### PbTiO3 (P4mm): the biaxial strain in the (001) plane required for a prescribed maximum zone-centre phonon frequency without LO shift

For PbTiO3 (P4mm), we searched for the biaxial strain in the (001) plane yielding a maximum zone-centre phonon frequency without LO shift of 609 cm⁻¹ within 3 cm⁻¹, with each run calculated at the PBEsol level in Quantum ESPRESSO 7.5. Runs can be carried out only at 0, +0.75, +1.5 and +2.25 %, with no intermediate settings.

At 0 %, the initial run returns 649 cm⁻¹. With the first run placed at one end of the range of settings and its result too high, all remaining candidates lie on a single side. Among them, +0.75 % comes next, and it gives 626 cm⁻¹. The linear estimate based on the last two runs is about +1.30 %, and the closest setting that can be used, +1.5 %, gives 609 cm⁻¹. This value is within the tolerance, so the search ends after three runs.

Each of the runs mentioned above appears in the table below, which preserves the order of execution.

\begin{tabular}{lr}
\hline
strain (\%) & max. phonon at Γ, no LO shift (cm⁻¹) \\
\hline
0 & 649 \\
0.75 & 626 \\
1.5 & 609 \\
\hline
\end{tabular}